The goal is an effective electron mass of 0.24 mₑ, with a tolerance of 0.02 mₑ, among 11 crystals that contain sulfur. We work through them one by one with TASK calculations in VASP. We took the structures as relaxed with r2SCAN and then ran the calculations on them. So before starting, here is the band gap of each candidate, as found in earlier calculations.

| candidate | structure | band gap (eV) |
|---|---|---|
| IrHS2 | R3m | 2.03 |
| AlAuS2 | I-42d | 2.03 |
| ZnCdHgS3 | Imm2 | 1.85 |
| MgPb2Se2S | P3m1 | 1.32 |
| Mg3Zn3Se2S4 | P3m1 | 3.41 |
| CuSiBiS | R3m | 0.73 |
| Cu2B2SeS3 | C2 | 2.17 |
| In2Se2S | Imm2 | 1.98 |
| Sn2Se3S | C2 | 2.50 |
| Ag2HgSnS4 | Ama2 | 0.42 |
| NaAlS2 | I-42d | 5.79 |

The choice is guided by earlier results for crystals that contain sulfur, in which a larger band gap mostly came with a larger effective electron mass. First we calculate ZnCdHgS3. The result is 0.19 mₑ. Too low. We go to a larger band gap and take Cu2B2SeS3, whose band gap is 2.17 eV. That gives 0.42 mₑ. Too high. We go to a smaller band gap and take In2Se2S, whose band gap is 1.98 eV. That gives 0.24 mₑ. That is within the tolerance, so this crystal is the one we were looking for, found after three runs.